**Which of the films with (100) faces has the wanted density of states near the Fermi level?**

Among 8 films with (100) faces, the one with a density of states near the Fermi level of 0.400 states/eV per atom is to be found, to within 0.040 states/eV per atom. The candidates are calculated one at a time in Quantum ESPRESSO 7.5 with PBE.

For each candidate, the mean nearest-neighbour distance has been calculated before. The values are as follows.

```
candidate     crystal structure                    film  mean nearest-neighbour distance (Å)
Hf3NbN4(100)               C2/m                  10.4 Å                                 2.15
PdSi(100)                  Pnma                   8.4 Å                                 2.43
Y3Ag2(100)                    –  8 Å, Ag at the surface                                 2.98
La2CuO4(100)             I4/mmm                   4.0 Å                                 2.12
ZrTiN2(100)                C2/m                   6.7 Å                                 2.13
TiMoSi2(100)             Pmn2_1                   7.9 Å                                 2.45
Ni2Au(100)                 C2/m                  19.6 Å                                 2.56
Si2SeO3(100)                  –  8 Å, Se at the surface                                 1.88
```

Earlier results for films with (100) faces show that those with a larger mean nearest-neighbour distance mostly have a higher density of states near the Fermi level. This is used to guide the choice of the next candidate.

First, Ni2Au(100) is calculated, and a value of 1.549 states/eV per atom is found. A smaller mean nearest-neighbour distance should bring the value down, so Si2SeO3(100) is chosen, with 1.88 Å. Its result is 0.085 states/eV per atom. The next candidate is chosen with a straight line through the last two results, which meets the target at a mean nearest-neighbour distance of about 2.03 Å. This is closest to La2CuO4(100) (2.12 Å), which gives 0.231 states/eV per atom. A linear estimate from the last two results gives a mean nearest-neighbour distance of about 2.40 Å for the target. Among those left, PdSi(100) is nearest with 2.43 Å. It gives 0.374 states/eV per atom. This result lies within the tolerance, and the search among the crystals is stopped here after four runs.